We ask which of 15 crystals that contain nitrogen has a c-axis phonon-limited electron mobility at 300 K of 1033.3 cm²/(V s), within 50.0 cm²/(V s). The c-axis phonon-limited electron mobility at 300 K is calculated with PBEsol in Quantum ESPRESSO 7.5, one candidate at a time. The mobility also draws on other calculations: HSE06 bands from VASP, and GGA electron–phonon couplings from Quantum ESPRESSO. Each candidate's effective electron mass is known from earlier calculations. These values are shown below.

```
candidate  structure  electron mass (mₑ)
CdGeN2          R-3m                0.11
GaBPN           P3m1                0.24
AlBN2          P-4m2                0.42
ScGaN2           R3m                0.22
Zr2SN2         P-3m1                0.42
ScAl2InN4       R-3m                0.48
ZnSiN2          P3m1                0.24
YScIn2N4         R3m                0.38
Ga2InN3         P3m1                0.07
B3PN2          I-4m2                0.41
ScAl2N3        I-4m2                0.45
ScAl2N3         P3m1                1.04
YScAl2N4        R-3m                0.33
Sc2GaN3       I4/mmm                0.24
AlIn2N3        I-4m2                0.08
```

For crystals that contain nitrogen, earlier results indicate that the c-axis phonon-limited electron mobility at 300 K is mostly lower where the effective electron mass is larger. This relation helps in choosing which candidate to try. Starting with AlIn2N3, we obtain a c-axis phonon-limited electron mobility at 300 K of 1302.7 cm²/(V s). This is too high, so a crystal with a larger effective electron mass is chosen next: ScGaN2, with an effective electron mass of 0.22 mₑ. It gives 649.6 cm²/(V s). Fitting a straight line to the last two results places the target at an effective electron mass of about 0.14 mₑ. Among those left, CdGeN2 with 0.11 mₑ comes closest, and the calculation returns 1015.8 cm²/(V s). This meets the target: CdGeN2 has a value of 1015.8 cm²/(V s), and the search is complete after three runs.